### Matching a set mean nearest-neighbour distance within crystals that contain strontium

Among 12 crystals that contain strontium, one with a mean nearest-neighbour distance within 0.030 Å of 2.763 Å is sought. Calculations with PET-MAD-S 1.6 in UPET 0.3.1 are run for one candidate at a time. Already available for all candidates is the mean atomic mass, given in this table.

| candidate | structure | mean atomic mass (u) |
|---|---|---|
| Sr3TiMoO8 | R3m | 41.13 |
| BaSrSi12 | Amm2 | 40.14 |
| SrMoO3 | cubic perovskite | 46.31 |
| SrRuN2 | P4/nmm | 54.18 |
| SrAlSi | P-6m2 | 47.56 |
| SrCdAsBr | Pmm2 | 88.71 |
| Sr6GeSN2 | P4/mmm | 65.84 |
| SrCaZrTiO6 | F-43m | 36.28 |
| SrAg2Si2 | I4/mmm | 71.91 |
| SrHfO3 | Imma | 62.82 |
| Sr2Ag2BiAs | P-6m2 | 112.48 |
| SrCaPI | P4/mmm | 71.39 |

Earlier results for crystals that contain strontium show that those with a higher mean atomic mass mostly have a larger mean nearest-neighbour distance. This guides the choice of candidates. For Sr2Ag2BiAs, the first candidate, the result is 2.954 Å. With the result too high, SrCdAsBr follows, having a lower mean atomic mass of 88.71 u. It gives 2.850 Å. Following a straight line through the previous two results, a mean atomic mass of about 68.83 u should hit the target. The candidate nearest to that is SrCaPI (71.39 u), giving 3.073 Å. Contrary to the rule of thumb, SrCaPI took the value further from the target. Clearly mean atomic mass does not decide everything, and the search continues. Since the value is above the target, a candidate with a lower mean atomic mass is chosen: SrRuN2, at 54.18 u. Its result is 2.084 Å. Drawing a straight line through the last two points, the target lies near a mean atomic mass of 66.00 u. The closest candidate left is Sr6GeSN2, at 65.84 u, with a result of 2.736 Å. With this result, the search has found its crystal.